# Finding the share of Na replaced by K that gives Na2AlIn (I-4m2) the wanted volume per atom

The goal is to find the share of Na replaced by K at which the volume per atom for Na2AlIn (I-4m2) comes to 24.417 Å³, within 0.400 Å³. I ran PET-MAD-S 1.6 calculations in UPET at several settings. For reference, the setup only allows runs at 0, 25, 50, 75 and 100 %.

I started at 0 % and got 22.544 Å³.

That first value was too low, and because it came from the setting at the edge of the range, there's just one direction left to try. 25 % came next and gave 24.308 Å³. That's within the tolerance, so the search is done.